Which of 11 lead-doped crystals has a substitution energy of 6.88 eV, within 0.09 eV? We calculate the substitution energy one candidate at a time with MACE-MPA-0 in MACE.

The table shows the distance to the site's neighbours of every candidate, taken from earlier calculations.

```
candidate      crystal structure                                                               defect  mean distance to neighbours (Å)
Cr2Al                     I4/mmm                                           Pb-doped, cell of 27 atoms                             2.84
GaIn2P3                     P3m1                                           Pb-doped, cell of 24 atoms                             2.67
Cu2HgSnS4                  I-42m                                           Pb-doped, cell of 32 atoms                             2.62
La2ScInO6                 P2_1/c                                           Pb-doped, cell of 40 atoms                             2.30
Cu5Au3Sn8                   P2/m                                           Pb-doped, cell of 32 atoms                             2.91
AlGa2In3As3P3                 Cm                                           Pb-doped, cell of 48 atoms                             2.80
TiAl                      P4/mmm                                           Pb-doped, cell of 32 atoms                             2.92
AlIn3P4                    P-42m  Pb-doped, −2.4% biaxial strain in the (001) plane, cell of 32 atoms                             2.66
ZnGa2Te4                     I-4                                           Pb-doped, cell of 35 atoms                             3.02
ScAuO2                      R-3m                                           Pb-doped, cell of 28 atoms                             2.43
GeSn                        P3m1                                           Pb-doped, cell of 24 atoms                             2.85
```

Among lead-doped crystals, a larger distance to the site's neighbours mostly goes with a lower substitution energy, according to earlier results. The search uses this to pick candidates. We start with Pb-doped TiAl, which gives 1.35 eV. We are below the target and move to a smaller distance to the site's neighbours: Pb-doped ScAuO2, at 2.43 Å, yields 6.89 eV. The result identifies this crystal as the one sought, which completes the search.